We look for the pressure that gives SrCaSn2O6 (P4/mmm) a lattice parameter a of 5.655 Å, to within 0.008 Å, using rigid-ion Morse in LAMMPS 22 Jul 2025. The setup allows runs at 0, 4, 8 and 12 GPa and at no other settings.

First run at 4 GPa: 5.671 Å. The current value is too high. Because pressure usually shortens the lattice parameters, the search continues with 12 GPa and gets 5.593 Å. The runs at 4 GPa and 12 GPa enclose the target. At 8 GPa, between the two, we obtain 5.630 Å. The available settings offer no match. 4 GPa and 8 GPa are neighbours whose results enclose 5.655 Å, and both miss it by more than the tolerance. The nearest is 4 GPa, which gives 5.671 Å, and a straight line between the results crosses the target near 5.6 GPa.